For Ca3NiReSe7 (I4mm), the question is which pressure yields a density of 5.760 g/cm³, within 0.020 g/cm³. The answer is sought through PBEsol calculations performed with VASP. Calculations are available only at the following settings: 0, 1.5, 3 and 4.5 GPa.

A first calculation is made at 0 GPa, with the result 5.587 g/cm³. At this stage the result is too low. It is known that pressure raises the density. The search therefore moves to 1.5 GPa, where the value is 5.764 g/cm³. With this result inside the tolerance, the search stops.